For AlGa3P4 (P-43m), the strain normal to the plane is to be brought to 2.780 % within 0.300 % by choosing the biaxial strain in the (001) plane. Runs use PBE+D3(BJ) in GPAW. No setting other than -3, -1.5, +1.5 and +3 % can be run.

Starting at +1.5 %, the value comes out at -1.481 %.

The value so far is too low. Since a crystal that is stretched in a plane usually gets thinner across it, the next setting is -3 %, on the side this points to. It gives 2.866 %.

This lies close enough to the target of 2.780 %, and the search stops after two runs.